# Finding the pressure that gives AlBP2 (P-4m2) a chosen density

At what pressure does the density of AlBP2 (P-4m2) reach 2.938 g/cm³, to within 0.020 g/cm³? We answer this with calculations using PBEsol in VASP 6.6.1. Only the settings 0, 5, 10, 15 and 20 GPa are open to calculation, and no values in between can be tried.

At 10 GPa, the starting point, the result is 2.842 g/cm³. So far the value is too low. Physics gives a clear hint here: pressure raises the density. Following that hint, we move to 15 GPa and obtain 2.932 g/cm³. This is within the tolerance, and the search ends here after two runs.